Calculations with GFN1-xTB in tblite 0.8.0 are used to find out at which share of C replaced by Ge the shear modulus of C (diamond) equals 205.92 GPa, to within 20.00 GPa. The set of settings for which runs can be carried out is fixed to 0, 25, 62.5 and 100 %.

At 62.5 %, the first calculation gives 69.00 GPa.

This is below the target, and a single run does not show which way to move, so a second run is made at 100 %. It gives 32.85 GPa.

Since the value moved further from the target, the direction is reversed and the next run is at 25 %. The result is 201.10 GPa.

The search is complete after three runs, because this value is within the tolerance.